ScN (rock salt): finding the share of Sc replaced by Al that gives a chosen Young's modulus

Which share of Sc replaced by Al puts the Young's modulus of ScN (rock salt) at 425.6 GPa, within 6.0 GPa? Calculations with PBEsol in Quantum ESPRESSO 7.5 settle it. Runs are only available at 0, 25, 50, 75 and 100 %.

First run at 75 %, result 460.2 GPa. Too high, but one run can't show which way to move. A second run at 100 %: 528.6 GPa. The step went the wrong way. At 25 %, on the other side, I get 405.1 GPa. Since the target falls between 25 % and 75 %, I tried 50 % in between and got 422.9 GPa. That is within the tolerance, so the search stops here.